We look for the biaxial strain in the (001) plane at which Ga2InSbN2 (Imm2) has a mean nearest-neighbour distance of 2.163 Å, within 0.001 Å, using MACE-MPA-0 calculations in MACE. Calculations are available only at the following settings: -2, -1, 0, +1 and +2 %.

At 0 %, the result is 2.170 Å. So far the result is too high. It is known that stretching a crystal usually moves its atoms apart. The search therefore continues with -1 % and obtains 2.166 Å. The linear estimate from the last two runs is about -1.8 %. We take -2 %, the nearest setting available, and obtain 2.161 Å. The search ends without a match. Settings -2 % and -1 % are neighbours, and their results enclose the target of 2.163 Å, yet both miss the tolerance. Closest is -2 % at 2.161 Å. Linear interpolation places the target near -1.6 %.